Search over the biaxial strain in the (0001) plane for a specified volume per atom in NaBeSb (P6_3/mmc)

At what biaxial strain in the (0001) plane does the volume per atom of NaBeSb (P6_3/mmc) reach 21.85 Å³, to within 0.02 Å³? This is answered with a series of SevenNet-0+D3(BJ) calculations in SevenNet 0.13.0. Only the settings -2.4, -1.6, -0.8 and 0 % are available for runs in this workflow.

The first run, at 0 %, gives 22.03 Å³.

At this point the result is too high. It is known that stretching a crystal usually gives it more volume, so the search moves to -0.8 %, obtaining 21.86 Å³. That is within the tolerance of the target value, and no further runs are needed.